### Selection of a crystal from crystals of space group C2/m that contain lead by its density of states near the Fermi level

Among 8 crystals of space group C2/m that contain lead, we look for a density of states near the Fermi level of 0.44 states/eV per atom, within 0.01 states/eV per atom, by computing one candidate at a time with PBEsol in SIESTA 5.4.2.

The following table gives the known mean atomic mass of each candidate.

| candidate | mean atomic mass (u) |
|---|---|
| Na2GePbS4 | 57 |
| AlPb | 117 |
| Ag2SnPbS4 | 84 |
| GaPb | 138 |
| MgPb | 116 |
| Ag2GePbS4 | 78 |
| Ba2PbBiS6 | 88 |
| Ba2PbBiO6 | 79 |

For crystals of space group C2/m that contain lead, a higher mean atomic mass mostly goes with a higher density of states near the Fermi level in earlier results. We use this trend to choose the next candidate.

1. We start with Ag2GePbS4 and obtain a density of states near the Fermi level of 0.29 states/eV per atom.
2. This is too low, so we turn to a crystal with a higher mean atomic mass: MgPb, with a mean atomic mass of 116 u, gives 0.43 states/eV per atom.

With this result inside the tolerance, the search identifies this crystal and concludes after two runs.